Maximum zone-centre phonon frequency without LO shift of Sc2InN3 (I4/mmm) as a function of strain along [001] under uniaxial stress

The strain along [001] under uniaxial stress required for Sc2InN3 (I4/mmm) to have a maximum zone-centre phonon frequency without LO shift of 569.0 cm⁻¹, within a tolerance of 1.0 cm⁻¹, is found through a series of PBE calculations in VASP. Runs can be carried out at -2.25, -1.5, -0.75 and 0 %, and at no other setting.

At 0 %, the initial run gives 559.0 cm⁻¹. The value from the first run, made at the end of the available range, is too low. The search accordingly moves to the settings that remain on one side, beginning with -1.5 %, which gives 577.9 cm⁻¹.

Following a straight line through the two latest results leads to about -0.79 %. The nearest setting, -0.75 %, produces 568.3 cm⁻¹. With the result inside the tolerance, the search is complete after three runs.

The following table gives all runs in the order in which they were carried out.

```
strain (%)  max. phonon at Γ, no LO shift (cm⁻¹)
0                                          559.0
-1.5                                       577.9
-0.75                                      568.3
```